Goal: find the share of Ru replaced by Co at which the Debye temperature of AlRu (CsCl type) is 650.3 K, give or take 5.0 K. The calculations are done with PBEsol in VASP 6.6.1. Runs can only be done at the following settings: 0, 25, 50, 75 and 100 %.

Our first run is at 75 %, with a result of 639.4 K. That falls short of the target. To see which way to go we need a second run, at 25 %, and it gives 545.6 K. Since that went the wrong way, the next run is at 100 %, on the opposite side. It gives 650.9 K. The target of 650.3 K is met within the tolerance, and the search ends here.